The aim here is to find the share of In replaced by Ga at which ScIn3O6 (R3) has a mean nearest-neighbour distance of 2.057 Å, to within 0.008 Å. The runs were done with WC in SIESTA 5.4.2. Calculations are available only at the following settings: 0, 33.3, 66.7 and 100 %.

The search begins at 66.7 %, which gives 1.982 Å. That is too low, and one run alone does not show which way to move, so a second run was made at 100 %. It gives 1.957 Å. The last step went the wrong way, so the next run is at 33.3 %, on the other side. It gives 2.055 Å. That is close enough to the target of 2.057 Å, and the search ends.